### Finding the strain along [11-20] under uniaxial stress that gives Ge2Sb2Te5 (P-3m1) the wanted band gap

I looked for the strain along [11-20] under uniaxial stress at which Ge2Sb2Te5 (P-3m1) has a band gap of 0.18 eV, allowing 0.01 eV either way, using LDA in GPAW. The calculations used crystal structures that had previously been relaxed with rev-vdW-DF2. Only the settings 0, +1, +2 and +3 % can be run, and no values in between.

A first run at 0 % gave a value of 0.26 eV.

With the extreme setting of the first run giving too high a result, every remaining candidate lay on a single side of it. Of these, +2 % was tried next, and the calculation returned 0.18 eV. As this is within the tolerance, no further runs were needed. The search took two runs in total.